## Screening crystals of space group R3m that contain silicon for a target transverse speed of sound

Which of 14 crystals of space group R3m that contain silicon has a transverse speed of sound of 2.706 km/s, within 0.090 km/s? To find out, the transverse speed of sound is calculated with PET-OMat-S in UPET, one candidate at a time. What is known beforehand is the mean atomic mass of each crystal, listed in the table below.

```
candidate      mean atomic mass (u)
Hf2CoNiSi2                    88.46
CaSiGe                        46.93
Si5Sn2                        53.98
LiFe3Co3Si3Ge                 46.20
CdSiAs2                       72.58
ZnSiN2                        30.37
Si13Ge                        31.27
HfMoSiC                       78.63
SiGePbC                       79.98
TaAlSiC                       62.01
V2NiPtSi2                     68.64
TiCoNiSi3                     41.62
LiFe3Co3Si4                   42.15
Si9Sn                         37.15
```

In earlier calculations on crystals of space group R3m that contain silicon, a higher mean atomic mass has mostly been accompanied by a lower transverse speed of sound, which gives the search a sensible direction. First in line is Si5Sn2, with a calculated transverse speed of sound of 3.335 km/s. The value lies above the target. A higher mean atomic mass is needed, and V2NiPtSi2, with 68.64 u, gives 2.732 km/s. This result is close enough to the target of 2.706 km/s, which makes this crystal the one sought.